Among 10 films that contain gallium, a crystal with an electron affinity of 3.57 eV, within 0.04 eV, was sought. The electron affinity was calculated for one candidate at a time with PBE+D3 in CP2K. The calculations used crystal structures that had been relaxed with PBEsol.

For each candidate, the band gap is available from earlier calculations and is given in the following table.

```
candidate,crystal structure,film,band gap (eV)
GaIn4As2P3(11-20),R3m,8.3 Å,1.190
AlGaInAs3(010),Imm2,8.2 Å,1.004
GaInSb2(11-20),P3m1,8.9 Å,0.947
Li2Ga2Se3S(010),Cm,7.9 Å,1.386
GaIn2As3(100),Imm2,6.3 Å,0.351
Ga2In3As2P3(11-20),R3m,6.1 Å,0.496
LaGaO3(001),Pnma,11.0 Å,2.544
GaIn4As3P2(11-20),R3m,4.2 Å,1.647
Ga3In2As5(100),C2,18.5 Å,0.884
GaInO3(0001),R-3,4.7 Å,1.396
```

Earlier results for films that contain gallium show that those with a larger band gap mostly have a smaller electron affinity. This trend guided the choice of candidates.

Starting with AlGaInAs3(010), the electron affinity comes out as 4.00 eV. The value lies above the target. GaIn4As3P2(11-20), whose band gap is larger at 1.647 eV, was calculated next and gives 3.59 eV. The result matches the target of 3.57 eV within the tolerance, so this is the crystal sought.